## PdTe (NiAs type): finding the strain along [0001] under uniaxial stress that gives a chosen c-axis Drude plasma energy

Which strain along [0001] under uniaxial stress brings the c-axis Drude plasma energy of PdTe (NiAs type) to 6.5 eV, within 0.1 eV? Calculations with r2SCAN, carried out in the unnamed code, settle this. The available runs are limited to -3.6, -2.4, -1.2 and 0 %.

A first calculation at −2.4 % gives 6.9 eV.

This is too high. One run does not show which way to go, so a second run follows at 0 %. It gives 6.6 eV. This meets the target of 6.5 eV within the tolerance. The search stops after two runs.